Which pressure gives MoC (WC type) a lattice parameter c of 2.7899 Å, within 0.0010 Å? This is found by calculation, with LDA in Quantum ESPRESSO. The available settings are 0, 3, 6, 9 and 12 GPa, and no others.

At 0 GPa, the first calculation gives 2.7948 Å.

So far the result is too high. It is known that pressure usually shortens the lattice parameters. The search therefore moves to 6 GPa, which gives 2.7837 Å.

Drawing a straight line through the last two results puts the target near 2.6 GPa. At 3 GPa, the nearest available, the value is 2.7892 Å.

This lies close enough to the target of 2.7899 Å, and the search stops after three runs.